The task is to identify which of 14 crystals of space group P6mm that contain oxygen has a density within 0.2 g/cm³ of 5.8 g/cm³, calculating the density with PBE in VASP for one candidate at a time. The mean atomic mass of each candidate, known beforehand, is listed here.

| candidate | mean atomic mass (u) |
|---|---|
| MgZn2O3 | 33.8 |
| SrAl3O2 | 33.4 |
| ZnCd3SO | 75.1 |
| CaNb2O5 | 38.2 |
| La2Zr3O | 94.6 |
| Ge2BiO2 | 77.2 |
| Na3AlO3 | 20.6 |
| KGeO | 42.6 |
| Ca2Ta3O | 106.5 |
| BiO | 112.5 |
| BiO4 | 54.6 |
| TeO | 71.8 |
| BaHf3O2 | 117.5 |
| Ba2Hf2O | 129.5 |

Among crystals of space group P6mm that contain oxygen, a higher mean atomic mass has mostly gone with a higher density in earlier results, and the search uses this as a guide.

First, ZnCd3SO is calculated. Its density is 3.7 g/cm³. The result falls short of the target. Moving to a higher mean atomic mass, we take Ca2Ta3O (106.5 u), which gives 7.2 g/cm³. The last two results, on a straight line, place the target near a mean atomic mass of 93.9 u. We take La2Zr3O, the closest of the rest at 94.6 u, and obtain 5.9 g/cm³. This crystal meets the target of 5.8 g/cm³, and the search stops here.